The effective electron mass across crystals that contain germanium: looking for a given value

There are 11 crystals that contain germanium to choose from. The target is an effective electron mass of 0.396 mₑ, with a tolerance of 0.010 mₑ. The candidates are calculated one after another with vdW-DF-cx in SIESTA 5.4.2. A relaxation with PBEsol was done first. The calculations here use the resulting structures. For each candidate, the band gap is already known from earlier work. The table shows these values.

| candidate | band gap (eV) |
|---|---|
| TiGe2SnO6 (P4/mmm) | 1.50 |
| Zn2GeSnO6 (R3) | 1.42 |
| Si3GeSn (Cm) | 0.34 |
| Li4GeO4 (Cmcm) | 4.27 |
| Al4GeO8 (C2/m) | 3.75 |
| Si3Ge3N8 (R3) | 3.06 |
| Y2SiGeO7 (Cm) | 4.54 |
| Ge2SnN4 (Pm) | 1.13 |
| Hf3Si2Ge2SnO16 (Pmm2) | 1.64 |
| SiGeSn2O8 (I-4) | 1.47 |
| GeO2 (P4_12_12) | 3.35 |

Among crystals that contain germanium, a larger band gap mostly goes with a larger effective electron mass. This is known from earlier results. It helps us choose the next candidate.

I started with GeO2. The calculation gives 0.466 mₑ.

The last result is above the target. So I looked for a smaller band gap. Si3Ge3N8 has a band gap of 3.06 eV and gives 0.391 mₑ.

This crystal meets the target. No further candidates need to be checked.